# How the biaxial strain in the (100) plane sets the density of ZrTi2N2O (I4mm)

To find the biaxial strain in the (100) plane for which the density of ZrTi2N2O (I4mm) equals 6.103 g/cm³ within 0.007 g/cm³, we run a series of PBEsol calculations in the unnamed code. Runs are only possible at the following settings: 0, +0.5, +1 and +1.5 %.

A first calculation at 0 % yields 6.198 g/cm³. So far the value is too high. Since stretching a crystal usually lowers its density, the next run moves to the side that this points to, with +0.5 %, and gives 6.161 g/cm³. From a linear estimate based on the last two runs, the target lies at about +1.28 %. Running at +1.5 %, the nearest available setting, yields 6.090 g/cm³. The target is now enclosed by the results at +0.5 % and +1.5 %. Trying +1 %, which lies between them, gives 6.125 g/cm³. The search ends without a setting that meets the tolerance. The target of 6.103 g/cm³ lies between the results for +1 % and +1.5 %, two neighbouring settings, but neither is close enough. The nearer of the two is +1.5 %, with 6.090 g/cm³, and a straight line between the two results reaches the target at about +1.31 %.